## Setting the volume per atom of GaSe (P6_3/mmc) by strain along [1-100] under uniaxial stress

The aim is the strain along [1-100] under uniaxial stress at which the volume per atom of GaSe (P6_3/mmc) comes to 25.631 Å³, within 0.020 Å³. The runs use rVV10 in the unnamed code. Only the settings -1.5, -0.75, 0, +0.75 and +1.5 % can be computed.

A first calculation at 0 % returns 25.747 Å³. The value so far is too high. Since stretching a crystal usually gives it more volume, the next run uses −1.5 %, which gives 25.531 Å³. A straight line through the last two runs reaches the target at about −0.81 %. The nearest available setting, −0.75 %, gives 25.638 Å³. This matches the target within the tolerance. The search ends here, after three runs.

The runs, in the order performed, are as follows.

```
strain (%),volume per atom (Å³)
0,25.747
-1.5,25.531
-0.75,25.638
```